**Workflow record: density of CdHgTeS (P3m1) controlled by biaxial strain in the (0001) plane**

At which biaxial strain in the (0001) plane would the density of CdHgTeS (P3m1) come to 6.716 g/cm³, within 0.020 g/cm³? This was determined by PBEsol calculations in GPAW. Only the settings -2, -1, 0, +1 and +2 % were available for the runs.

The first run, at 0 %, gave 6.638 g/cm³.

Because stretching a crystal usually lowers its density, a result that was too low indicated which side to search next. The workflow ran −2 % and obtained 6.799 g/cm³.

A straight line through the last two runs reached the target at about −1.0 %. The nearest setting available was −1 %, which gave 6.718 g/cm³.

This met the tolerance, and no further runs were needed. In total, three runs were made.

The table below lists every run described above, in the order in which it was carried out.

```
strain (%)  density (g/cm³)
0                     6.638
−2                    6.799
−1                    6.718
```